Question: which of the 9 crystals of space group P3m1 has a mean nearest-neighbour distance of 2.59 Å, within 0.03 Å? I calculate the mean nearest-neighbour distance with SevenNet-0 in SevenNet, one candidate at a time.

For all candidates the mean atomic mass is known beforehand, as listed here:

```
candidate,mean atomic mass (u)
Hg4TeSe3,145.9
Mg2HgTe2Se,97.2
Zn5PbSe6,84.0
ZrHfVN3,60.4
Sn2PbTe2Se,129.8
AlGa5N6,38.3
YAl4GaN6,29.2
YInN2,57.9
Zn3TeS2,64.6
```

Among crystals of space group P3m1, a higher mean atomic mass has mostly gone with a larger mean nearest-neighbour distance in earlier results, so I let the mean atomic mass guide my choice. First candidate: YInN2. Its mean nearest-neighbour distance comes out as 2.22 Å. Below target, so I go to Mg2HgTe2Se, with a higher mean atomic mass of 97.2 u, and get 2.76 Å. Linear estimate: a mean atomic mass of about 84.8 u. Among the remaining crystals Zn5PbSe6 comes closest at 84.0 u. It gives 2.52 Å. Stopping the search. The rule I followed, together with the results so far, points to a mean atomic mass between 84.0 u and 97.2 u for the crystal I am after. I have no untried candidate in that window. Of everything I computed, Zn5PbSe6 came closest, at 2.52 Å.